# Which of the sheets that contain iodine has the wanted band gap

Among 14 sheets that contain iodine, one is wanted with a band gap of 1.2 eV, give or take 0.1 eV. The band gap comes from PBE+D3(BJ) calculations in the unnamed code, run for one candidate at a time. For each candidate, the mean nearest-neighbour distance is known from earlier calculations:

| candidate | form | mean nearest-neighbour distance (Å) |
|---|---|---|
| KYI2F2 | single layer | 2.64 |
| WPI | single layer | 2.56 |
| MgCdI4 | 2 layers | 2.94 |
| Hg2AsI | single layer | 2.69 |
| AlPd5I2 | 2 layers | 2.70 |
| PbI2 | 2 layers | 3.24 |
| SrIF | 2 layers | 2.81 |
| Bi2I5Br | single layer | 3.02 |
| CaCdI4 | 2 layers | 3.04 |
| LaBiI2O2 | 2 layers | 2.72 |
| Hg3AsSe3SI | 2 layers | 2.52 |
| MoPI | 3 layers | 2.55 |
| BiSbS2I2 | single layer | 2.76 |
| LaYI2O2 | 2 layers | 2.65 |

Earlier results for sheets that contain iodine show that those with a larger mean nearest-neighbour distance mostly have a larger band gap, which helps guide the choice. First up is MgCdI4, with a result of 2.3 eV. Since the result is above the target, a crystal with a smaller mean nearest-neighbour distance comes next. BiSbS2I2, at 2.76 Å, gives 1.6 eV. From a straight line through the last two points, the target corresponds to a mean nearest-neighbour distance of roughly 2.66 Å. Among the remaining crystals, LaYI2O2 with 2.65 Å comes closest. It gives 3.5 eV. With LaYI2O2, the result went the wrong way. The mean nearest-neighbour distance alone does not decide the outcome, and the search carries on. To bring the value down, a crystal with a smaller mean nearest-neighbour distance is needed. Hg3AsSe3SI, with a mean nearest-neighbour distance of 2.52 Å, gives 1.2 eV. So this is the crystal in question, and the search stops after four runs.